Our question concerns Mg2SeS (P3m1): for which strain along [0001] under uniaxial stress is its minimum direct gap equal to 2.50 eV, within a tolerance of 0.01 eV? We answer it by calculation, using PySCF with LDA. The geometry of each crystal was fixed in advance by a relaxation with PBEsol. It should be kept in mind that runs are possible at -1, 0, +1 and +2 % and at no other settings.

A first calculation is made at +2 %. The result is 2.33 eV. With the first run at an end of the range and its result too low, the remaining candidates lie on one side. +1 % is run next and gives 2.39 eV. A straight line through the last two results reaches the target at about -0.8 %. The nearest available setting is -1 %, which gives 2.50 eV. This is within the tolerance of the target, so the search ends here after three runs.